Mean nearest-neighbour distance of ZrTiN2 (R-3m) as a function of biaxial strain in the (0001) plane, and where it meets the target

Using PBEsol in VASP, I looked for the biaxial strain in the (0001) plane that brings the mean nearest-neighbour distance of ZrTiN2 (R-3m) to 2.1614 Å, to within 0.0020 Å. I should say that runs are possible at -1.6, -0.8, 0, +0.8 and +1.6 % and at nothing in between.

The first setting tried was +1.6 %, and it gave 2.1879 Å. Up to now the value is too high. It is known that stretching a crystal usually moves its atoms apart. Following that, the search moves on to 0 %, where the result is 2.1705 Å. The linear estimate from the two latest runs is about −0.84 %. At −0.8 %, the nearest setting available, the result was 2.1621 Å. That meets the target within the tolerance, so there was no need to go further. In all, the search used three runs.

I have collected all of these runs in the table below, kept in the order in which they were made.

\begin{tabular}{lr}
\hline
strain (\%) & mean nearest-neighbour distance (Å) \\
\hline
1.6 & 2.1879 \\
0 & 2.1705 \\
-0.8 & 2.1621 \\
\hline
\end{tabular}